The in-plane stress of Ga3SbAsP (P3m1) is to be brought to 2.1 GPa, within 0.2 GPa, by adjusting the biaxial strain in the (0001) plane. Each setting is calculated with PBEsol using VASP. Calculations are available only at the following settings: -1.5, -0.75, +0.75 and +1.5 %.

At +0.75 %, the first run yields 1.1 GPa. The next run uses +1.5 % and gives 2.1 GPa. This choice follows from the value so far being too low, since more stretching needs more tensile stress. That is close enough to 2.1 GPa, and no further runs are made. In total two runs were needed.